### Searching crystals of space group P6/mmm for a given volume per atom

We search 14 crystals of space group P6/mmm for a volume per atom of 17.3 Å³, allowing 0.8 Å³. The candidates are calculated one after another with LDA, using the unnamed plane-wave code. The following table gives the known mean atomic mass for each candidate.

| candidate | mean atomic mass (u) |
|---|---|
| Mo | 96 |
| Se | 79 |
| Nb | 93 |
| Mn | 55 |
| ZrB2 | 38 |
| RhPb | 155 |
| Ag2Br | 99 |
| Hf | 178 |
| Bi | 209 |
| Y | 89 |
| LaGa2 | 93 |
| V | 51 |
| BaRe2 | 170 |
| Ga | 70 |

Among crystals of space group P6/mmm, a higher mean atomic mass mostly goes with a larger volume per atom, according to earlier results. We use this to choose the next candidate. We begin with Ag2Br. Its volume per atom comes out as 19.7 Å³. To bring the value down, we pick a crystal whose mean atomic mass is lower: Se, at 79 u. The result is 19.4 Å³. The result is above the target. We therefore turn to a crystal with a lower mean atomic mass, namely Mn (55 u), and obtain 10.1 Å³. From a straight line through the two latest results, we expect the target near a mean atomic mass of 74 u. The nearest remaining candidate is Ga, with 70 u, which gives 17.5 Å³. This meets the target: Ga gives 17.5 Å³, close enough to 17.3 Å³.